Selection of crystals that contain arsenic with a given density

We search 12 crystals that contain arsenic for a density of 5.4 g/cm³, within 0.1 g/cm³, calculating one candidate at a time with GFN1-xTB in tblite.

The following table lists the mean atomic mass of each candidate, which is already available.

| candidate | structure | mean atomic mass (u) |
|---|---|---|
| Al4As3N | R3m | 43.3 |
| AlGaInAsP2 | Cm | 58.1 |
| Ga3InSbAs3 | Cm | 83.8 |
| Al2GaInAsP3 | Cm | 50.8 |
| Al3BAsP3 | Pmm2 | 32.4 |
| Al4Ga2SbAs5 | P3m1 | 62.0 |
| AlGa2BAs4 | P3m1 | 59.6 |
| AlIn6As2P5 | R3m | 72.9 |
| AlGa3As2P2 | Cm | 56.0 |
| GaAlAs2 | P3m1 | 61.6 |
| In6As3P2N | P3m1 | 82.5 |
| InB3As2N2 | R3m | 40.6 |

Earlier results for crystals that contain arsenic show that those with a higher mean atomic mass mostly have a higher density. This trend guides the choice of candidates. For the first candidate, Al3BAsP3, the density comes out as 2.8 g/cm³. Being below the target, this calls for a higher mean atomic mass. In6As3P2N, at 82.5 u, gives 5.4 g/cm³. The crystal matches the target value 5.4 g/cm³ within the tolerance, which ends the search.